The task is to find a thickness of a film with (110) faces for InAs (zinc blende). At that thickness of a film with (110) faces, the minimum direct gap should be 0.501 eV, within 0.020 eV. Calculations with PBE in GPAW answer this. The settings at which a calculation may be performed are restricted to 6.6, 8.7, 10.9 and 13.1 Å.

The first run is at 8.7 Å. It gives 0.787 eV.

The value is too high. With one run, the direction is open. A second run at 6.6 Å yields 0.835 eV.

The last change moved away from the target. The next run goes the other way, to 10.9 Å. It yields 0.577 eV.

Progress, but not enough. The next run goes further, to 13.1 Å. The result is 0.493 eV.

The run at 13.1 Å gives 0.493 eV. This meets the target of 0.501 eV. The search took four runs.